Finding the biaxial strain in the (0001) plane that gives AlPO4 (P6_422) a chosen in-plane stress

The goal here is to find the biaxial strain in the (0001) plane at which AlPO4 (P6_422) has an in-plane stress of 1.8 GPa, within 0.2 GPa. We answer this with PBEsol, using VASP. You may choose only among -2, -1, +1 and +2 %, since no other settings can be run.

At -1 %, the first run gives a value of -1.1 GPa.

To correct a value that is too low, we use the fact that more stretching needs more tensile stress. This leads to +1 %, and the run gives 1.1 GPa.

If we draw a straight line through the last two results, it meets the target at roughly +1.6 %. We use the closest setting, +2 %, and obtain 2.2 GPa.

The search ends without a match. Between +1 % and +2 % the result passes 1.8 GPa, yet both values stay outside the tolerance. The best available choice is +2 %, which gives 2.2 GPa. A linear estimate places the target at about +1.6 %.